We look for a crystal with a minimum direct gap of 1.30 eV, allowing 0.06 eV, among 11 crystals of space group Cm that contain arsenic. One candidate at a time is calculated with G0W0@PBE in VASP. Before these calculations, the structures had been relaxed with another method, r2SCAN. Each candidate's mean atomic mass is known from the start and appears in the following table.

```
candidate   mean atomic mass (u)
Ga2AsP                      61.3
AlGa2InAs4                  72.6
Al2InSb2As                  81.2
Al2InAsP2                   50.9
In4AsP3                     78.4
AlGa3As3P                   61.5
Al3SbAs2                    58.8
Al5GaAs2P4                  39.9
Li2AsPS6                    31.2
In3AsP2                     80.2
AlGa2SbAs2                  73.0
```

Within crystals of space group Cm that contain arsenic, the minimum direct gap has mostly been smaller where the mean atomic mass is higher, according to earlier results. This rule, limited to crystals of space group Cm that contain arsenic, steers the choice of candidates.

1. First calculated is In4AsP3, and the result is 0.86 eV.
2. Since the result lies below the target, we turn to a crystal with a lower mean atomic mass. This is AlGa2SbAs2, at 73.0 u, and it gives 1.33 eV.

With this result the search is complete, and this is the crystal that was looked for.